## Finding a target mean nearest-neighbour distance among crystals that contain lithium

Among 9 crystals that contain lithium, we want one whose mean nearest-neighbour distance is 1.9431 Å, within 0.0400 Å. The mean nearest-neighbour distance comes from PBE calculations in VASP, one crystal at a time.

The mean atomic mass of each candidate is already known. It is listed below.

```
candidate   structure  mean atomic mass (u)
Li2LaGa       Heusler                    56
Li2InFeSe4      I-4m2                    63
LiAgCl2          R-3m                    46
Li2HgI4         P-42m                   103
Li3FeNi3O8       R-3m                    25
BaLi2Si4         Ima2                    38
K2LiFeH6       P4/mmm                    15
Li4GaAu2Pb        R3m                    87
Li6LaYSb4        P2/m                    63
```

This rule holds for crystals that contain lithium in earlier results: if the mean atomic mass is higher, the mean nearest-neighbour distance is mostly larger too. It guides the search.

For Li2HgI4, the first candidate, the mean nearest-neighbour distance is 2.8014 Å. The value is above the target. So the next crystal should have a lower mean atomic mass. BaLi2Si4 has 38 u, and it gives 2.6226 Å. This is too high. So we pick a crystal with a lower mean atomic mass: K2LiFeH6, with 15 u. It gives 1.9438 Å. This value is close enough to 1.9431 Å. We have found our crystal.